Question: what pressure gives VGaS4 (Cmmm) a mean nearest-neighbour distance of 2.317 Å, within 0.003 Å? Runs at several settings with PBEsol in GPAW 26.7.0 answer it. Only the following settings can be run: 0, 2.5, 5, 7.5 and 10 GPa.

Run 1 is at 0 GPa. It gives 2.327 Å. Current value: too high. Because pressure usually brings the atoms closer together, the search moves toward 5 GPa. Result: 2.295 Å. From the last two results, a straight line meets the target at roughly 1.6 GPa. The run at 2.5 GPa, the closest available, gives 2.310 Å. Settings 0 GPa and 2.5 GPa are neighbours, and their results bracket 2.317 Å. Neither is close enough. The nearest result comes from 2.5 GPa (2.310 Å). Linear interpolation puts the target near 1.5 GPa.